Suppose we need the lattice parameter a of GeP (single layer) to be 3.899 Å, to within 0.009 Å. At which share of P replaced by As does that happen? Calculations with revPBE in SIESTA 5.4.2 can tell us. Keep in mind that runs can only be done at the following settings: 0, 33.3, 50, 83.3 and 100 %.

At 83.3 %, the first run comes out at 3.867 Å. That is too low. With only one run, we do not yet know which way to go, so a second run is made at 50 %. It gives 3.803 Å.

Next, we draw a straight line through the last two points. It meets the target near 100 %, so we run at 100 %, the closest setting, and get 3.899 Å. This result is close enough to the target of 3.899 Å, and the search stops here after three runs.